Goal: a band gap of 3.6 eV (tolerance 0.1 eV) among 10 crystals of space group I-42m. Method: HSE06 in VASP, one candidate per run. Structural relaxation was done separately, with PBEsol, before these runs. The table below lists the mean atomic mass of each candidate, which was already known.

| candidate | mean atomic mass (u) |
|---|---|
| TiSn3O8 | 44 |
| Hf3SnO8 | 65 |
| NaLaTi2O6 | 35 |
| MnIn2AgSe4 | 89 |
| MgAg2GeS4 | 55 |
| Cu2ZnSnS4 | 55 |
| NaLaSn2O6 | 50 |
| KTl2AsO4 | 73 |
| LiGa2CuS4 | 42 |
| BaLi2GeSe4 | 67 |

Earlier results for crystals of space group I-42m link the two properties: a higher mean atomic mass mostly means a smaller band gap. I pick the candidate accordingly.

I began with BaLi2GeSe4, whose band gap I calculated as 2.2 eV.

Since the value falls short of the target, I took NaLaSn2O6, whose mean atomic mass is lower at 50 u. The result was 3.6 eV.

This is the crystal the search was meant to find, and no further candidates need checking.